Finding the biaxial strain in the (001) plane that gives AlInAsP (Pmm2) a target minimum direct gap

At which biaxial strain in the (001) plane does the minimum direct gap of AlInAsP (Pmm2) reach 1.517 eV, within 0.007 eV? Calculations with G0W0@PBE in VASP answer this. These calculations use structures that had already been relaxed with PBE. Only the settings -1.2, 0, +1.2 and +2.4 % are available for the runs, so the answer has to be one of these.

We start at +1.2 %. The result is 1.452 eV. The first result falls short of the target. A second point is needed to see the direction, so we calculate at 0 % and get 1.497 eV.

The last step went the right way but not far enough, so the next run is at -1.2 %, further on. It gives 1.534 eV. The search ends without a match. The results for -1.2 % and 0 %, which sit next to each other among the available settings, lie on either side of 1.517 eV, and neither is within the tolerance. The best of them is -1.2 % with 1.534 eV. A straight line between them meets the target near -0.6 %.